## The hunt for a set density among crystals of space group P-6m2 that contain nitrogen

The search here runs through 12 crystals of space group P-6m2 that contain nitrogen, looking for a density of 12.6 g/cm³ within 0.2 g/cm³. Each candidate is calculated in turn with PBE, using VASP.

For every candidate, the mean atomic mass is known in advance, as follows.

| candidate | mean atomic mass (u) |
|---|---|
| ZrAl2N3 | 31.2 |
| Mg2Ge2N | 41.6 |
| C3N2 | 12.8 |
| In2SbN3 | 65.6 |
| HoMoN2 | 72.2 |
| Li4SiN | 11.6 |
| SiBN | 17.6 |
| AlCN | 17.7 |
| CrCN | 26.0 |
| Al7N | 25.4 |
| TiTa3N4 | 80.8 |
| MgGe5N | 57.4 |

For crystals of space group P-6m2 that contain nitrogen, earlier calculations suggest that the density is mostly higher when the mean atomic mass is higher. The choice of candidates follows that trend.

To begin, Al7N is calculated. Its density is 2.7 g/cm³. To bring the value up, a crystal with a higher mean atomic mass is chosen: TiTa3N4, at 80.8 u. It gives 12.6 g/cm³. This crystal fits, and the search ends here.